Which thickness of a film with (001) faces puts the ionisation energy of In2WO6 (P4_2/mnm) where we want it

At what thickness of a film with (001) faces does In2WO6 (P4_2/mnm) reach an ionisation energy of 5.388 eV, to within 0.020 eV? Calculations with r2SCAN in the unnamed plane-wave code can settle this. The settings available are 4.8, 9.6, 14.5 and 19.3 Å. No other values can be run.

Starting at 19.3 Å, the run gives 4.989 eV. Since the opening run sat at an extreme of the available settings and fell short, there is only one direction left to go. The next choice is therefore 14.5 Å, which gives 4.997 eV. The direction was right, but the change was too small. Going further, to 4.8 Å, gives 5.386 eV. That meets the target within the tolerance, and the search ends here.